The question addressed here is what pressure gives MoC (WC type) a density of 9.08 g/cm³, to within 0.01 g/cm³. Each step is a calculation with PET-OMAD-S, carried out in UPET. The available settings are limited to 0, 2.5, 5 and 10 GPa.

The first run, at 0 GPa, gives 8.82 g/cm³. The current value is too low, and pressure raises the density. The search therefore continued with 5 GPa, which produced 8.96 g/cm³. Drawing a straight line through the last two results puts the target near 9.3 GPa. At 10 GPa, the nearest setting available, the value is 9.08 g/cm³. The result at 10 GPa, 9.08 g/cm³, is within tolerance. In total, three runs were needed.

The table below lists every run described above, in the order in which they were carried out.

| pressure (GPa) | density (g/cm³) |
|---|---|
| 0 | 8.82 |
| 5 | 8.96 |
| 10 | 9.08 |